Selecting from crystals that contain cadmium by elastic constant C11

The task is to find, among 10 crystals that contain cadmium, a crystal with an elastic constant C11 of 103.39 GPa within 3.00 GPa. We use PBE in the unnamed plane-wave code and treat the candidates one by one. The following table gives, for every candidate, the mean nearest-neighbour distance known from earlier calculations.

```
candidate	structure	mean nearest-neighbour distance (Å)
ZnCdO2	P-4m2	2.06
ZnCdO2	R3m	2.04
CdS	wurtzite	2.57
MgZn2Cd3O6	P3m1	2.04
ZnCd3Se3S	R3m	2.51
Cd2SnSe3	P-3m1	2.90
Mg3Cd3Se5S	P3m1	2.59
CdZnS2	P3m1	2.41
CdO	rock salt	2.38
Cd2AgCCl	P4/mmm	2.45
```

The choice of the next candidate follows a trend seen in earlier results for crystals that contain cadmium: a larger mean nearest-neighbour distance mostly comes with a lower elastic constant C11.

The first candidate is ZnCdO2 (P-4m2), and its elastic constant C11 comes out as 158.11 GPa.

Too high a value calls for a larger mean nearest-neighbour distance. With 2.45 Å, Cd2AgCCl fits, and its calculation yields 101.36 GPa.

The search ends with Cd2AgCCl, whose value of 101.36 GPa matches the target.